**Finding the biaxial strain in the (001) plane at which ZrCd2 (I4/mmm) reaches a set volume per atom**

At which biaxial strain in the (001) plane does the volume per atom of ZrCd2 (I4/mmm) reach 20.498 Å³, within 0.040 Å³? PET-OMAD-S calculations in UPET answer this. Calculations are available only at -3, -1.5, 0, +1.5 and +3 %.

Starting at 0 %, the value is 20.325 Å³. So far the result is too low. Because stretching a crystal usually gives it more volume, the search moves to +1.5 %. The result there is 20.512 Å³. This matches the target within the tolerance. The search ends here, after two runs.